We search for the pressure at which the band gap of In4BrCl3 (P4/mmm) reaches 0.53 eV within 0.02 eV, computing each run with PBEsol in GPAW. Runs are possible only at 0, 1.5, 3 and 4.5 GPa, and the search therefore stays within this set.

We start at 3 GPa and obtain 0.39 eV. Too low. A single run gives no direction, so we add a run at 4.5 GPa, which yields 0.26 eV. A linear estimate from the last two runs places the target near 1.4 GPa. We run at 1.5 GPa, the closest setting available, and obtain 0.53 eV. That meets the tolerance, so no further run is needed.